# Tuning the volume per atom of AlSiTe (R-3m) by share of Te replaced by S

At which share of Te replaced by S does the volume per atom of AlSiTe (R-3m) come to 21.854 Å³, within 0.300 Å³? We answer this with calculations using rVV10 in the unnamed code. Only the settings 0, 25, 50, 75 and 100 % were available for the calculations.

Our first run is at 50 %, and it comes out at 24.924 Å³. The value is above the target. With only one run we cannot tell which direction helps, so we try 100 % as well, which gives 21.898 Å³. That is close enough to the target of 21.854 Å³, and the search stops after two runs.